This search looks through 8 crystals that contain tungsten for a formation energy of 0.3995 eV/atom, within 0.0400 eV/atom. I ran LDA calculations in SIESTA for one candidate after another. The mean nearest-neighbour distance of each candidate is known from earlier calculations and is listed below.

| candidate | structure | mean nearest-neighbour distance (Å) |
|---|---|---|
| PtW3 | Cu3Au type | 2.777 |
| WMoAs2I2 | P-6m2 | 2.666 |
| WMoSe4 | Pmn2_1 | 2.541 |
| WMoSb2I2 | P-6m2 | 2.777 |
| NbW3 | R-3m | 2.734 |
| Hf2NbWC4 | C2/m | 2.208 |
| WSnO4 | Pnna | 1.906 |
| WMoBi2I2 | P-6m2 | 2.837 |

I guide the choice by a trend seen in earlier results for crystals that contain tungsten: those with a larger mean nearest-neighbour distance mostly have a higher formation energy.

Starting candidate: WMoSb2I2, result 0.2653 eV/atom.

The result is below the target. Next came WMoBi2I2, with a larger mean nearest-neighbour distance of 2.837 Å, which gave 0.3832 eV/atom.

With this result inside the tolerance, I have found the crystal, after two runs.